# Finding the biaxial strain in the (001) plane that gives Li2ZrO3 (C2/c) a chosen density

The question for Li2ZrO3 (C2/c) is at which biaxial strain in the (001) plane its density reaches 4.04 g/cm³, within 0.02 g/cm³. We answer it with rigid-ion Morse calculations in LAMMPS. The calculations can only be run at the following settings: -3, -1.5, 0, +1.5 and +3 %.

Our first run is at 0 %. It gives 4.20 g/cm³.

As stretching a crystal usually lowers its density, and the present value is too high, the search moves towards +1.5 %. With this setting we obtain 4.11 g/cm³.

A linear estimate based on the last two runs places the target at roughly +2.7 %. At +3 %, the closest setting we can use, the result is 4.03 g/cm³.

This agrees with the target within the tolerance, which concludes the search.